Using SevenNet-l3i5+D3(BJ) in SevenNet 0.13.0, we searched for the biaxial strain in the (0001) plane at which the in-plane stress of Mg3Sb2 (P-3m1) equalled -3.141 GPa within 0.300 GPa. Only -3, -1.5, +1.5 and +3 % were open to calculation, so the answer had to be chosen from among these values.

We began at +3 % and obtained 2.149 GPa.
Given a value that was too high, and given that more stretching needs more tensile stress, the search moved to +1.5 %. The calculation returned 1.171 GPa.
The direction was right, though the step was too small. A run at -1.5 %, further along, gave -1.375 GPa.
Drawing a straight line through the last two results, we estimated the target at about -3.6 %. We ran at -3 %, the nearest available setting, and obtained -2.938 GPa.
The result was close enough to -3.141 GPa, within the tolerance, and the search stopped here.